Exercise: find the share of Zr replaced by Al for which the lattice parameter c of ZrB2 (P6/mmm) equals 3.461 Å to within 0.008 Å. We use LDA, as implemented in ABINIT 10.8.3. Runs are possible only at the settings 0, 33.3, 66.7 and 100 %.

A first calculation at 100 % yields 3.229 Å. A first result below the target at the outermost setting leaves only one direction open. The search therefore turns to 33.3 % and finds 3.482 Å. The results at 33.3 % and 100 % bracket the target. The next run is at 66.7 %, between the two. This gives 3.462 Å. The value matches the target within the tolerance. The search is complete after three runs. If we interpolate between the runs, the exact value 3.461 Å lies at roughly 66.8 %.